We look for the strain along [111] under uniaxial stress that brings the maximum zone-centre phonon frequency without LO shift of AlN (rock salt) to 477 cm⁻¹ within 2 cm⁻¹, calculating with PBEsol in GPAW 26.7.0. The possible settings for a run are limited to -1, 0, +1 and +2 %, so the answer has to be found among these values.

A first calculation at 0 % returns 465 cm⁻¹. The result falls short of the target. With only one run the direction is unclear, so +1 % is tried as a second point and gives 455 cm⁻¹. A linear estimate from the last two points puts the target near -1.2 %, so the run is made at -1 %, the closest setting available, and gives 476 cm⁻¹. This value satisfies the tolerance, so the protocol stops at this point.

The following table gathers the runs described so far, listed in the sequence in which they were performed.

```
strain (%)  max. phonon at Γ, no LO shift (cm⁻¹)
0                                            465
1                                            455
-1                                           476
```